Goal: a band gap of 1.65 eV for GaCuO2 (R-3m), within 0.07 eV, by choice of share of Ga replaced by Al. The runs are done with LDA in Quantum ESPRESSO. The choice of settings is limited to 0, 33.3, 66.7 and 100 %.

We start at 66.7 % and obtain 1.84 eV. The result exceeds the target. A second run at 0 % is needed to see the trend, and it yields 1.16 eV. A straight line through the last two points hits the target at about 48 %. At 33.3 %, the closest available, we obtain 1.50 eV. Both neighbouring settings, 33.3 % and 66.7 %, miss the tolerance, although the target of 1.65 eV lies between their results. The search therefore reports 33.3 % as the closest, with 1.50 eV. Interpolating linearly between the two results gives an estimate of about 48 %.